At which strain along [001] under uniaxial stress does the band gap of Cs2AgAuCl6 (I4/mmm) reach 1.568 eV, within 0.005 eV? We answer this with B3LYP calculations in VASP. The crystal structures were relaxed beforehand with PBEsol. Only the settings 0, +0.8, +1.6 and +2.4 % can be used.

We start at 0 %. The result is 1.472 eV.

The first run was at an end of the available range, and the result came out too low. This leaves settings on one side only. The next choice is +1.6 %, which gives 1.541 eV.

Drawing a straight line through the last two results gives about +2.23 %. At +2.4 %, the nearest setting, the result is 1.571 eV.

The result meets the target of 1.568 eV within the tolerance. The search ends after three runs.

The following table gives every run in sequence.

```
strain (%)	band gap (eV)
0	1.472
1.6	1.541
2.4	1.571
```